Question: which of 11 crystals of four elements has an effective hole mass of 0.511 mₑ, within 0.040 mₑ? The effective hole mass is calculated for one candidate at a time, with LDA in CP2K. The table below gives the band gap of the candidates as found in earlier calculations.

```
candidate	structure	band gap (eV)
Sc2AlIn2N5	R3m	1.695
Mg3HgSe2S2	P3m1	0.921
YAlGa2P4	Pm	0.812
GaB2PN2	P3m1	0.718
TiSnPb2O6	Pmm2	2.145
Ga4Te2SeS	Pm	0.413
Sc2Al2GaP5	Imm2	1.043
CdSiH2O4	Pm	2.320
ZnCd2HgS4	Pm	0.588
ZrGePb2N4	Cm	1.666
Mg2SiSnN4	Ama2	1.073
```

Among crystals of four elements, a larger band gap mostly goes with a larger effective hole mass, according to earlier results. The choice follows this.

The first calculation, for Ga4Te2SeS, gives 0.242 mₑ.

The result is below target. Next comes Mg3HgSe2S2, whose band gap is larger at 0.921 eV, and it gives 0.312 mₑ.

To bring the value up, Sc2Al2GaP5 is chosen (band gap 1.043 eV, larger). Result: 0.505 mₑ.

This crystal fits the target, and the search ends after three runs.